# Searching scandium-doped crystals that contain carbon for a given change in volume per atom

Here the task is to find, among 9 scandium-doped crystals that contain carbon, a crystal whose change in volume per atom is 0.381 %, with a tolerance of 0.050 %. Each candidate is calculated separately with PBE, running VASP.

I start from the distance to the site's neighbours of the candidates, which is known from earlier calculations:

| candidate | crystal structure | defect | mean distance to neighbours (Å) |
|---|---|---|---|
| ZrNb3C4 | R-3m | Sc-doped, cell of 32 atoms | 2.2866 |
| TaNbC2 | R-3m | Sc-doped, cell of 28 atoms | 2.2739 |
| HfC | rock salt | Sc-doped, cell of 32 atoms | 2.3446 |
| Ti8C5 | R-3m | Sc-doped, cell of 26 atoms | 2.2515 |
| TiSiC2 | P3m1 | Sc-doped, cell of 36 atoms | 2.1854 |
| HfTaNbC3 | P-3m1 | Sc-doped, cell of 36 atoms | 2.3142 |
| Si3SnC4 | P3m1 | Sc-doped, +1.5% biaxial strain in the (0001) plane, cell of 32 atoms | 2.1563 |
| Zr3HfCN3 | R3m | Sc-doped, cell of 32 atoms | 2.3295 |
| HfNb3Al2C2 | P3m1 | Sc-doped, cell of 32 atoms | 2.2583 |

For scandium-doped crystals that contain carbon, I know from earlier results that the change in volume per atom mostly falls as the distance to the site's neighbours rises. Where I need a smaller change in volume per atom, I pick a candidate whose distance to the site's neighbours is larger.

My first choice is Sc-doped TiSiC2, with a result of 1.129 %. Too high, then. I move to Sc-doped TaNbC2, whose distance to the site's neighbours is larger at 2.2739 Å, and get 0.379 %. That meets the target 0.381 % within the tolerance, so the search ends with this crystal.